Calculations with PBEsol in the unnamed plane-wave code were used to find at which share of Zn replaced by Cd the lattice parameter c of MgZn2O3 (P3m1) came to 7.84 Å, within 0.04 Å. Only 0, 25, 50, 75 and 100 % were available as settings for the runs.

The first run, at 50 %, gave 8.19 Å. The value was above the target. With only one run the direction was unknown, so a second run followed at 100 %, giving 8.62 Å. A straight line through the last two runs reached the target at about 9 %. The nearest available setting was 0 %, which gave 7.86 Å. The result matched the target of 7.84 Å within the tolerance, and no further runs were made.

The table below lists all runs described above, in the order in which they were made.

| share replaced (%) | c (Å) |
|---|---|
| 50 | 8.19 |
| 100 | 8.62 |
| 0 | 7.86 |